The question is which of 11 crystals that contain selenium has a density of 2.1 g/cm³, within 0.1 g/cm³. I calculated candidates one at a time using PBEsol in VASP. The table below lists the mean atomic mass of each candidate, which was already known.

| candidate | mean atomic mass (u) |
|---|---|
| Al2Ga2Bi2Se9 (Pbam) | 88 |
| PdPtSe4 (Pca2_1) | 103 |
| ZnCd4HgTe4Se2 (P3m1) | 115 |
| TeSe (Imma) | 103 |
| BaW2Se6 (C2/m) | 109 |
| Sn4TeSeS6 (C2) | 73 |
| CsInSe2 (I4/mcm) | 101 |
| Na4Mg2SeS3 (Fmm2) | 32 |
| Hg4TeSeS2 (Pmm2) | 134 |
| NbVSe5 (P2/m) | 77 |
| Sc2GeTe2Se2 (R3m) | 82 |

For crystals that contain selenium, earlier results point to a pattern: a higher mean atomic mass usually comes with a higher density. That is what I went by here.

I began with Sn4TeSeS6 and got 4.1 g/cm³. Above the target, so I went to a lower mean atomic mass. Na4Mg2SeS3 (32 u) gives 2.1 g/cm³. This crystal is the match, and the search is finished after two runs.